One at a time, 10 sheets that contain zirconium are calculated with r2SCAN in VASP 6.6.1 until one has an electron affinity of 4.77 eV, within 0.03 eV. The crystal structures come from an earlier relaxation with PBE+D3(BJ). Known values of band gap from earlier calculations:

| candidate | form | band gap (eV) |
|---|---|---|
| ZrHf2Se3S3 | single layer | 0.965 |
| ZrTiN2Cl2 | 2 layers | 1.362 |
| Zr2Hf2Se3S5 | 2 layers | 0.864 |
| ZrSnS4 | 3 layers | 0.432 |
| ZrSnSe3S | single layer | 1.070 |
| ZrNCl | 2 layers | 2.122 |
| ZrS2 | turned 180°, S over S | 1.264 |
| ZrSe2 | 3 layers | 0.528 |
| ZrP2H2O6 | single layer | 4.904 |
| ZrHf2S6 | single layer | 1.486 |

For sheets that contain zirconium, earlier results link a larger band gap to lower values of electron affinity in most cases, which guides the choice of candidate. For ZrS2, the first candidate, the electron affinity is 5.43 eV. This is above the target. A candidate with a larger band gap should help, and ZrNCl has one, at 2.122 eV. Its result is 4.75 eV. This is the crystal that was looked for, and the search ends.